### Search over strain along [1-100] under uniaxial stress for a target transverse strain of Al2GaAs3 (P3m1)

It is to be determined at which strain along [1-100] under uniaxial stress the transverse strain of Al2GaAs3 (P3m1) is 0.392 %, with a tolerance of 0.040 %. MS2 calculations in GPAW 26.7.0 are used for this. For this question, results can be obtained at -1.6, -0.8, +0.8 and +1.6 % only.

A first run was made at -0.8 %, giving 0.197 %.
It is known that a crystal that is stretched in one direction usually shrinks across it. As the current value is too low, -1.6 % is chosen for the next run, and a value of 0.399 % is obtained.
This agrees with the target of 0.392 % within the tolerance. The search is therefore completed, after two runs.
The setting that would give exactly 0.392 % is estimated at about -1.572 % by interpolation between the runs.